The target is a lattice parameter a of 4.3849 Å for AlSb (wurtzite). A deviation of up to 0.0002 Å is acceptable. We change the share of Al replaced by Ga and calculate with PBE in Quantum ESPRESSO 7.5. Keep in mind that only a few settings are available. They are 0, 25, 50, 75 and 100 %.

We begin at 0 %. The first run gives 4.3873 Å. The first run sat at one end of the range of settings, and its result came out too high. That leaves settings on one side only. The next run, at 50 %, gives 4.3844 Å.

The target lies between the results at 0 % and 50 %. So we try 25 %, which lies between them. It gives 4.3850 Å. The result is close enough to the target of 4.3849 Å. We can stop the search now. If we interpolate between the runs, we can go one step further. Exactly 4.3849 Å would be reached near 29.2 %.